Locating a crystal with a chosen band gap among crystals of four elements

We searched 10 crystals of four elements for a band gap of 3.43 eV (within 0.10 eV). The band gap of each candidate was computed in turn with PBE in VASP.

We start from the formation energy values of the candidates, which earlier calculations have already provided.

| candidate | formation energy (eV/atom) |
|---|---|
| Sr2GaAgO4 (P4/mmm) | −1.98 |
| TiNbSi2Ge2 (C2) | −0.44 |
| Li2HfMoO6 (C2) | −2.48 |
| Al2In3Sb4As (Cm) | −0.15 |
| NaLiAl2O4 (Pc) | −2.65 |
| BaSrZr2O6 (Imm2) | −3.31 |
| KLaHf2O6 (Pmm2) | −3.31 |
| BaCuRuAs2 (I-4m2) | −0.49 |
| ZrWSi2Ge2 (Amm2) | −0.21 |
| CoNi2RuSi8 (P4/mmm) | −0.39 |

We are guided by earlier results for crystals of four elements, in which a higher formation energy mostly came with a smaller band gap.

1. The search starts with BaCuRuAs2, which gives 0.00 eV.
2. This is too low, so we turn to a crystal with a lower formation energy: BaSrZr2O6, whose formation energy is −3.31 eV/atom. It gives 3.46 eV.

This is close enough to 3.43 eV to satisfy the tolerance, and we take this crystal as the result.